Target: a density of 5.035 g/cm³ for B2SbAs (R3m), give or take 0.080 g/cm³. The setting to find is the share of B replaced by Al. Calculations are done with r2SCAN in VASP. The available settings are 0, 25, 50, 87.5 and 100 %. There are no runs at any other setting.

Starting point: 87.5 %, which gives 4.102 g/cm³. Too low, and one run alone gives no direction. At 25 % the result is 5.071 g/cm³.

Inside the tolerance. The search finishes after two runs. Interpolated between the runs, the setting for exactly 5.035 g/cm³ is about 27.3 %.